**Search among crystals of space group Amm2 for a given maximum zone-centre phonon frequency without LO shift**

Task: among 13 crystals of space group Amm2, find one with a maximum zone-centre phonon frequency without LO shift of 981.78 cm⁻¹, within 30.00 cm⁻¹. Method: PET-OMat-S. Program: UPET. One candidate per run.

The mean nearest-neighbour distance of every candidate is known from earlier calculations:

```
candidate  mean nearest-neighbour distance (Å)
Zr2TiTaN2                               2.1590
FePdB2                                  1.9815
LaScSb4                                 3.1357
Cd3PbTe4                                2.9110
Zn2CdSnO4                               2.0716
ZrCo2SnH6                               1.7327
FeCo2NiB4                               1.9555
Ta2SN                                   2.1758
ZrTiPb2S6                               2.4270
Mg6SnP                                  2.8384
InAu2                                   2.8770
ZrFe2WO8                                1.8750
Mg5Ag3                                  2.8547
```

For crystals of space group Amm2, earlier results link mean nearest-neighbour distance and maximum zone-centre phonon frequency without LO shift. A larger mean nearest-neighbour distance mostly comes with a lower maximum zone-centre phonon frequency without LO shift. The choice below follows this.

1. Zr2TiTaN2 is calculated first. The maximum zone-centre phonon frequency without LO shift is 558.02 cm⁻¹.
2. This is too low. The next choice is ZrFe2WO8, whose mean nearest-neighbour distance is smaller, at 1.8750 Å. It gives 898.64 cm⁻¹.
3. A straight line through the last two results puts the target at a mean nearest-neighbour distance of about 1.8057 Å. Closest among those left is ZrCo2SnH6 (1.7327 Å), which gives 1531.98 cm⁻¹.

Status after three runs: no crystal found. The wanted mean nearest-neighbour distance lies between 1.7327 Å and 1.8750 Å, according to the data and the search rule. No candidate left to try has a mean nearest-neighbour distance in this window. The closest result came from ZrFe2WO8 (898.64 cm⁻¹).